**Selecting a crystal by transverse speed of sound among crystals of three elements**

PBE calculations in CP2K 2026.2 are run one candidate at a time to find which of 11 crystals of three elements has a transverse speed of sound of 1.081 km/s, within 0.080 km/s.

Earlier calculations give the volume per atom for each candidate, as listed below.

| candidate | volume per atom (Å³) |
|---|---|
| Y2BiSb (P4/mmm) | 30.88 |
| LiGaSe2 (I-42d) | 24.21 |
| RbPbI3 (cubic perovskite) | 52.88 |
| GaInP2 (P3m1) | 23.85 |
| Al3CuPt (P3m1) | 15.83 |
| Cs2WCl6 (Fm-3m) | 33.23 |
| ScInN2 (P-4m2) | 15.43 |
| SiGeS4 (I-4) | 23.97 |
| Si2Ge3Sn (Imm2) | 24.40 |
| AlInCu2 (P2/m) | 16.42 |
| NbRuSb (half-Heusler) | 20.10 |

In earlier results for crystals of three elements, crystals with a larger volume per atom mostly show a lower transverse speed of sound, and the candidates are chosen accordingly.

For the first candidate, ScInN2, the result is 2.954 km/s. Cs2WCl6 follows, as its volume per atom of 33.23 Å³ is larger and the last result was too high. The result is 1.083 km/s. This is within the tolerance of the target, so this crystal is the one sought.